Among 13 crystals of space group Cm, one with a minimum direct gap of 1.680 eV, within 0.100 eV, is sought. Calculations with r2SCAN in VASP are run one candidate at a time. We start from known values of the mean nearest-neighbour distance. Earlier calculations give them for all candidates, as listed below.

| candidate | mean nearest-neighbour distance (Å) |
|---|---|
| Zn2Cd3HgS6 | 2.42 |
| ScAl4Ga3N8 | 1.91 |
| Hf2GeSnO8 | 1.92 |
| Y2ScInN4 | 2.32 |
| Sc2AlGaSe6 | 2.52 |
| ZrHf2Pb3O9 | 2.11 |
| HfGeSn2P4 | 2.41 |
| Y2ScGaN4 | 2.18 |
| Ge2Bi2Te3S2 | 2.62 |
| Hf2Sn2SeS7 | 2.55 |
| Zn2Cd3HgTe6 | 2.73 |
| HfGeSn2As4 | 2.51 |
| Ge3SnTe4 | 2.84 |

For crystals of space group Cm, earlier results link the mean nearest-neighbour distance and the minimum direct gap. A larger mean nearest-neighbour distance mostly means a smaller minimum direct gap. The choice of candidates follows this rule.

The search begins with HfGeSn2As4. Its minimum direct gap is 0.863 eV.

The result is below the target. The next choice is HfGeSn2P4, with a smaller mean nearest-neighbour distance of 2.41 Å. It gives 0.903 eV.

This is under the target. Next is Y2ScGaN4, with a smaller mean nearest-neighbour distance of 2.18 Å. The result is 1.743 eV.

This crystal is the one we looked for. The search ends here.